### Reaching a chosen distance to the site's neighbours in SiGe5Sn4 (Imm2) by adjusting the share of Sn replaced by Sb

Using UPET 0.3.1 at the PET-MAD-S 1.6 level, we search for the share of Sn replaced by Sb that brings the distance to the site's neighbours of SiGe5Sn4 (Imm2) to 2.6615 Å within 0.0010 Å. We considered exclusively the values 0, 5, 12.5 and 25 %.

At 0 %, the initial calculation yields 2.6251 Å. Here the first setting, taken from one end of the range, gave too low a result. Consequently, the search moves to 5 %, which gives 2.6588 Å. The last step went the right way but not far enough, so 12.5 % is next. It gives 2.6613 Å. This value is within the tolerance, and the search stops here after three runs.